# A crystal with a chosen minimum direct gap among crystals of three elements

You wanted to know which of the 14 crystals of three elements has a minimum direct gap of 0.9 eV, within 0.1 eV. Since the minimum direct gap has to be calculated for one candidate at a time, I ran them one after another with WC in SIESTA. For the structures, I took the ones previously relaxed with PBEsol.

I started from the known mean atomic mass of each candidate, listed in the table below.

```
candidate         structure  mean atomic mass (u)
InTlTe2              I4/mcm                143.60
Zr2HfO6               P-3m1                 50.77
BiSbSe3                Pnma                113.53
LaGaO3     cubic perovskite                 51.33
ScBiO3                 Pnma                 60.39
TaNbN2                   Pc                 75.47
Al3As2P                P3m1                 43.63
Sc3InN4                R-3m                 38.21
SiP2O7               P6_3/m                 20.20
Si3GeO8                C2/m                 23.74
ZrGe3O8                Pmmm                 36.43
ZnSiO3                 C2/m                 28.29
AlGa7N8                P3m1                 39.19
Y2CdSe4              spinel                 86.59
```

In earlier results for crystals of three elements, the ones with a higher mean atomic mass mostly have a smaller minimum direct gap, so I picked candidates with that in mind.

My first choice was InTlTe2, and its minimum direct gap turned out to be 0.4 eV. This was too low, which called for a lower mean atomic mass. I chose BiSbSe3 at 113.53 u, and the result was 0.9 eV. This is therefore the crystal the search was meant to find, reached after two runs.